Setting the pressure for a target effective hole mass in CaF2 (fluorite)

At which pressure does the effective hole mass of CaF2 (fluorite) reach 1.923 mₑ, to within 0.007 mₑ? Calculations with PBE+D3(BJ) in ABINIT answer the question. These calculations start from structures that had already been relaxed with PBEsol. The available runs cover 0, 2, 4 and 8 GPa and nothing in between.

At 0 GPa, the first calculation yields 1.964 mₑ. The search began at one boundary of the settings, where the value proved too high. Moving to the only side left, it tries 4 GPa and finds 1.891 mₑ. A linear estimate based on the last two runs lands at about 2.2 GPa, so the next run uses 2 GPa, the nearest available setting. It gives 1.925 mₑ. This result falls inside the tolerance, and the search stops here.